Search among crystals of space group Cm that contain oxygen for a target effective electron mass

Among 10 crystals of space group Cm that contain oxygen, one with an effective electron mass of 0.403 mₑ ± 0.040 mₑ is to be found. AM05 calculations in SIESTA 5.4.2 are made for one candidate at a time. Values of band gap, known for each candidate from previous calculations, are summarised in the following table.

```
candidate	band gap (eV)
MgZn4HgO6	0.302
Al2GaInO6	2.361
ScAl2InO6	3.228
Zn5CdO6	0.614
HfSi2GeO8	2.930
Mg2SiSnO6	2.004
AlGa2InO6	2.107
Na4SiGeO6	3.313
Ti4SN4O	1.779
Mg2TiSiO6	3.619
```

Previous calculations on crystals of space group Cm that contain oxygen mostly show a larger effective electron mass for those with a larger band gap. The search was guided accordingly.

1. The search is started with Na4SiGeO6. Its effective electron mass is found to be 0.465 mₑ.
2. Since the value is too high, a smaller band gap is looked for. ScAl2InO6 (3.228 eV) is chosen and gives 0.377 mₑ.

This crystal matches the target of 0.403 mₑ within the tolerance and is taken as the result of the search.